Finding the share of Se replaced by S that gives MgSe (rock salt) its target band gap

The question for MgSe (rock salt) is at which share of Se replaced by S its band gap reaches 2.70 eV, within 0.05 eV. We answer it with PBEsol calculations in VASP 6.6.1. The settings available for runs are 0, 25, 50 and 100 %, and only those.

At 25 %, the first result is 1.89 eV. This falls short of the target, but from one run the direction is unclear. A run at 0 % gives 1.77 eV.

That was the wrong direction, so the following run is at 50 % instead. It gives 2.12 eV. Right direction, not enough distance. The next run is further on, at 100 %, and gives 2.73 eV. The search ends here, since this is within the tolerance. Total: four runs.